The question here is what biaxial strain in the (0001) plane brings the maximum zone-centre phonon frequency without LO shift of Cd2AsBr (P3m1) to 204.20 cm⁻¹, to within 0.60 cm⁻¹. Calculations with MACE-MPA-0+D3(BJ) in MACE answer it. The settings we could run are -0.5, 0, +0.5 and +1 %. Nothing in between was computed.

Starting point 0 %, result 212.61 cm⁻¹. The value is above the target, but one run says nothing about the slope. A second run at -0.5 % gives 216.60 cm⁻¹.

The last two runs, joined by a straight line, hit the target at roughly +1.05 %. +1 % is the nearest setting I can use, and it gives 204.35 cm⁻¹. That is within the tolerance, so the search stops here.